The question here is the strain along [110] under uniaxial stress at which the volume per atom of LaB2C2 (P4/mbm) comes to 11.361 Å³, within 0.005 Å³. It is answered by calculations with PBEsol in VASP. Calculations can be done at 0, +0.5, +1 and +1.5 % and at no other setting.

The first value, obtained at 0 %, is 11.329 Å³. It is known that stretching a crystal usually gives it more volume. With the current value too low, the search continues at +1 %, which yields 11.390 Å³.

A straight line through the two latest results crosses the target near +0.52 %. The closest available setting is +0.5 %, and it yields 11.359 Å³. This agrees with 11.361 Å³ to within the tolerance, and the search is complete.